We sought, among 10 crystals that contain arsenic, a crystal with a Young's modulus of 104 GPa, within 2 GPa. The Young's modulus was calculated for one candidate at a time with SevenNet-0+D3(BJ) in SevenNet 0.13.0.

The formation energy of each candidate, as known from earlier calculations, is listed in the table below.

| candidate | formation energy (eV/atom) |
|---|---|
| GaIn6As6P (Imm2) | -0.1821 |
| GaAlAs2 (R3m) | -0.3787 |
| Al6Sb3As2P (P31m) | -0.2524 |
| AlGa4InAs6 (Cm) | -0.3057 |
| Bi3As5O12 (P1) | -1.2606 |
| Bi3AsO7 (P-1) | -1.3591 |
| ScNbAs2 (P-6m2) | -0.9681 |
| In5Sb4As (Imm2) | -0.0574 |
| In8As3P5 (Pm) | -0.1666 |
| Al2Ga2Sb3As (Cm) | -0.1539 |

Earlier results for crystals that contain arsenic show that those with a higher formation energy mostly have a lower Young's modulus, and this trend was used to guide the choice of candidates.

We began with Al2Ga2Sb3As, obtaining a Young's modulus of 48 GPa. Since the result is too low, a candidate with a lower formation energy was selected, namely Bi3AsO7 (-1.3591 eV/atom), which gives 104 GPa. The search thus ends with this crystal, whose value agrees with the target of 104 GPa within the tolerance.